Which of 8 crystals of space group Fm-3m comes to a formation energy of −2.19 eV/atom, give or take 0.05 eV/atom? To find out, PBEsol calculations in GPAW are run for one candidate at a time.

Earlier calculations give the mean nearest-neighbour distance of each candidate, as listed in the table below.

| candidate | mean nearest-neighbour distance (Å) |
|---|---|
| Ca2ZrRuO6 | 2.1189 |
| Ge3Sn | 2.9775 |
| LaLuAl2O6 | 2.0175 |
| Ba2ScTaO6 | 2.1900 |
| Sr2YFeO6 | 2.0756 |
| Ba2TaAlO6 | 2.1457 |
| KNa2CoF6 | 2.1913 |
| CaLi6Cl8 | 2.5946 |

Among crystals of space group Fm-3m, a larger mean nearest-neighbour distance has generally gone together with a higher formation energy in earlier results, which helps to decide which candidate to try.

First to be calculated is Ba2ScTaO6, which comes out at −3.27 eV/atom. The value is too low, which points to a larger mean nearest-neighbour distance. The next choice, KNa2CoF6 at 2.1913 Å, yields −2.21 eV/atom. The result lies within the allowed deviation from the target, and this crystal ends the search.